**Finding the biaxial strain in the (010) plane that gives SnO2 (C222_1) a desired density**

At which biaxial strain in the (010) plane does the density of SnO2 (C222_1) come to 3.488 g/cm³, within a tolerance of 0.006 g/cm³? To answer this, a series of PBE calculations was run in the unnamed plane-wave code. Calculations are available only at -1.5, -0.75, 0, +0.75 and +1.5 %, so the answer can be given only in terms of these settings.

The search begins at 0 %, where the calculation yields 3.543 g/cm³. The present value is too high. Given that stretching a crystal usually lowers its density, the appropriate step is towards +1.5 %, and the run at that setting returned 3.486 g/cm³. This lies within the tolerance of the target, and the search therefore ends here. Interpolation between the calculated points places the setting for exactly 3.488 g/cm³ at about +1.447 %.